Objective: find the biaxial strain in its plane at which the ionisation energy of Bi2Se3 (single layer) reaches 6.233 eV, within 0.006 eV. Method: PBE calculations in CP2K. Only the settings 0, +1, +2 and +3 % can be run.

The first run, at +3 %, gives 6.274 eV.
The first run used an end setting of the range and the result was too high. Only settings on one side remain. The next run uses +2 %, which gives 6.235 eV.
This satisfies the tolerance, so no further runs are needed. Total: two runs.